Calculations with r2SCAN in VASP 6.6.1 serve to locate the biaxial strain in the (0001) plane at which Zr2InC (P6_3/mmc) reaches a volume per atom of 18.114 Å³, within 0.040 Å³. Only the settings -1, 0, +1 and +2 % were available for the runs.

The search begins at 0 %, with a result of 18.422 Å³. So far the result is too high, and because stretching a crystal usually gives it more volume, the search moves to −1 %. There the calculation gives 18.136 Å³. This is within the tolerance, and the search ends after two runs.